**Density of states near the Fermi level of crystals that contain lanthanum: search for a target value**

Among 12 crystals that contain lanthanum, one with a density of states near the Fermi level of 0.568 states/eV per atom, to within 0.030 states/eV per atom, is sought. Each candidate is calculated in turn with PBEsol in Quantum ESPRESSO 7.5.

Earlier calculations give the volume per atom for every candidate, as listed below.

```
candidate	volume per atom (Å³)
La6InHgC2 (P4/mmm)	27.311
LaMn2Si2 (I4/mmm)	16.501
La2HgSi2Pb (Imm2)	25.224
LaVO3 (R-3c)	11.639
LaMn2Ge2 (I4/mmm)	17.451
La2GaRuO6 (P4/mmm)	11.835
La2TiGaO6 (P4/mmm)	11.788
SrLa (R-3m)	41.052
KLaNb2O6 (I-42m)	12.799
LaRu3SiSb (P-6m2)	18.086
La2PtSnO6 (R-3)	13.598
Ca3La3Sn2 (Pmmm)	30.608
```

Earlier data on crystals that contain lanthanum show that the density of states near the Fermi level is mostly higher where the volume per atom is larger. This holds for crystals that contain lanthanum and directs the search.

The search starts with La2TiGaO6, which gives 0.341 states/eV per atom.

Since the value is below the target, LaMn2Ge2 is chosen for its larger volume per atom of 17.451 Å³. Its result is 0.651 states/eV per atom.

Linear estimation places the target at a volume per atom near 15.935 Å³. Among the candidates left, LaMn2Si2 lies nearest, at 16.501 Å³, and its result is 0.594 states/eV per atom.

The crystal matches the target of 0.568 states/eV per atom. The search ends after three runs.